The question here is what strain along [001] under uniaxial stress brings the density of MgSe (rock salt) to 4.252 g/cm³, within 0.005 g/cm³. Runs with LDA in CP2K are used to find it. Within this data set, results can only be looked up at 0, +1.2, +2.4 and +3.6 %.

A first run is made at +3.6 %. It gives 4.157 g/cm³.

We know that stretching a crystal usually lowers its density. With the value so far too low, the next run is placed at +1.2 %. It gives 4.221 g/cm³.

Drawing a straight line through the last two results puts the target near 0.0 %. The closest setting that can be used is 0 %, and it gives 4.253 g/cm³.

The result is within the tolerance, so the search stops here.